# How the thickness of a film with (11-20) faces can be chosen to give MgZnO2 (R3m) a required band gap

This section shows how the thickness of a film with (11-20) faces needed for a band gap of 1.879 eV in MgZnO2 (R3m) can be found by calculation. We accept a deviation of 0.009 eV and use PBE+D3(BJ) in CP2K 2026.2. These calculations start from crystal structures that had been relaxed with PBEsol. Only the settings 4.9, 6.5, 8.1 and 9.7 Å are available for the calculations.

To begin with, we try 4.9 Å, and the result is 2.061 eV.

Since the first run sat at the edge of the available settings and its value was too high, the remaining settings all lie on one side. Of these, 8.1 Å is tried next and gives 1.930 eV.

Since the last step brought us closer without reaching the target, we continue in the same direction to 9.7 Å. The result is 1.885 eV.

With this result the target is met within the tolerance. In total the search required three runs.